**The electron affinity across sheets that contain aluminium and the search for a match**

Among 10 sheets that contain aluminium, we look for one with an electron affinity of 2.953 eV, within 0.060 eV, calculating the electron affinity with HSE06@PBE in GPAW for one candidate at a time. Before the calculations reported here, each structure was relaxed with PBEsol. Each candidate's band gap is already available from earlier calculations, and we list these values here.

```
candidate  band gap (eV)
AlHSO              4.593
ZnAl2O4            3.709
AlN                4.084
AlHO2              5.918
BeAl2S4            2.769
AlBN2              4.604
ZnAl2Se4           2.093
ZnAl2S4            2.632
AlP                3.208
Al2PBr             1.018
```

In earlier results for sheets that contain aluminium, candidates with a larger band gap mostly had a smaller electron affinity, so we let the band gap steer the search.

First in line is Al2PBr. Its electron affinity is 4.129 eV.

Being above the target, this calls for a candidate with a larger band gap. BeAl2S4, at 2.769 eV, gives 2.994 eV.

This is within the tolerance of the target value, so this crystal is the one we were looking for, found after two runs.